Finding a target mean nearest-neighbour distance among crystals that contain nitrogen

Which of 9 crystals that contain nitrogen has a mean nearest-neighbour distance of 2.306 Å, within 0.040 Å? The mean nearest-neighbour distance is calculated for one candidate at a time with rVV10 in the unnamed code. The mean atomic mass is available for all candidates before the search. The list follows.

```json
[
  {"candidate": "ScB2N3 (C2/m)", "mean atomic mass (u)": 18.10},
  {"candidate": "ZnH10C10N2Cl4 (P2_1/c)", "mean atomic mass (u)": 13.53},
  {"candidate": "H2C4NO (P2_1/c)", "mean atomic mass (u)": 10.01},
  {"candidate": "B3SbN4 (Amm2)", "mean atomic mass (u)": 26.28},
  {"candidate": "Al2PN (P-6m2)", "mean atomic mass (u)": 24.74},
  {"candidate": "Zn3BN3 (P4/mmm)", "mean atomic mass (u)": 35.57},
  {"candidate": "InB2N3 (Fmm2)", "mean atomic mass (u)": 29.74},
  {"candidate": "GaInSbN (P3m1)", "mean atomic mass (u)": 80.08},
  {"candidate": "H3Se2C4NO (P-1)", "mean atomic mass (u)": 21.73}
]
```

For crystals that contain nitrogen, the mean atomic mass and the mean nearest-neighbour distance mostly rise together. Earlier results show this. The choice of the next candidate follows it.

First candidate: ZnH10C10N2Cl4, with a mean nearest-neighbour distance of 1.322 Å.

The result is below the target. The next candidate should have a higher mean atomic mass. GaInSbN, at 80.08 u, gives 2.450 Å.

This is too high. A crystal with a lower mean atomic mass is next: Zn3BN3, with 35.57 u. It gives 1.768 Å.

This search ends with no crystal found. It used three runs. The wanted mean atomic mass is expected between 35.57 u and 80.08 u, based on the results and the search rule. The candidates not yet computed all fall outside that range. The best result is 2.450 Å, obtained for GaInSbN.